Screening crystals of the WC type by density

Among 10 crystals of the WC type, you look for a density of 6.499 g/cm³, with a tolerance of 0.200 g/cm³. The calculations run one by one in MACE 0.3.16 with MACE-MPA-0. The table gives the mean atomic mass, already known, for every candidate.

| candidate | mean atomic mass (u) |
|---|---|
| CoPd | 82.68 |
| ZrN | 52.62 |
| ErY | 128.08 |
| TiC | 29.94 |
| HfFe | 117.17 |
| TaC | 96.48 |
| VC | 31.48 |
| NbC | 52.46 |
| ZrS | 61.64 |
| MnFe | 55.39 |

Earlier results for crystals of the WC type show that a higher mean atomic mass mostly goes with a higher density. We use this to choose the next candidate.

TaC comes first, with a density of 13.808 g/cm³. The result lies above the target. You move to a lower mean atomic mass and pick TiC (29.94 u), which yields 4.649 g/cm³. From a linear estimate, the target sits at a mean atomic mass of about 43.38 u. NbC, with 52.46 u, is the nearest candidate left and gives 7.409 g/cm³. That is too high, so the next candidate has a lower mean atomic mass: VC, with 31.48 u. It gives 5.536 g/cm³. The search ends here without a match. The results so far and the rule that guides the search place the mean atomic mass of the wanted crystal between 31.48 u and 52.46 u, but none of the untried candidates lies in that range. The closest result is that of NbC, at 7.409 g/cm³.